Tuning the density of MoSi2 (I4/mmm) by biaxial strain in the (110) plane

This search concerned the biaxial strain in the (110) plane needed for MoSi2 (I4/mmm) to reach a density of 6.038 g/cm³, within 0.020 g/cm³. The density was calculated with PBE, using CP2K. Only the settings -1.5, -0.75, 0, +0.75 and +1.5 % were available for the runs.

The first value obtained, at 0 %, was 6.179 g/cm³. The value so far was too high. Since stretching a crystal usually lowers its density, the next run used +0.75 %, which gave 6.103 g/cm³. Drawing a straight line through the last two results placed the target near +1.39 %. The closest setting available was +1.5 %, and it gave 6.028 g/cm³. The search was therefore finished, having reached 6.038 g/cm³ within the tolerance.